We seek the biaxial strain in the (100) plane at which Fe4CoNi3 (P4mm) has a density of 8.97 g/cm³, to within 0.02 g/cm³, and we use PBEsol in VASP 6.6.1 to find it. Our calculations admit no settings other than -1.2, 0, +1.2 and +2.4 %.

A first calculation at 0 % returns 8.84 g/cm³.

So far the value is too low. Given that stretching a crystal usually lowers its density, the search turns to -1.2 %, where the calculation yields 8.98 g/cm³.

This meets the target 8.97 g/cm³ within the tolerance and ends the search after two runs.

An interpolation between the runs puts the exact value of 8.97 g/cm³ near -1.11 %.